The question was at which strain along [110] under uniaxial stress the uniaxial stress of TaAl3 (I4/mmm) reached 5.8 GPa, within 0.6 GPa. We answered it with r2SCAN calculations in the unnamed plane-wave code. The available settings were -2, -1, +1 and +2 %. No others could be used.

The first run was at +1 %. It gave 3.1 GPa. The current value was too low. The next step followed from the fact that more stretching needs more tensile stress. We chose +2 %. It gave 5.9 GPa. The result was close enough to the target of 5.8 GPa. The search ended after two runs.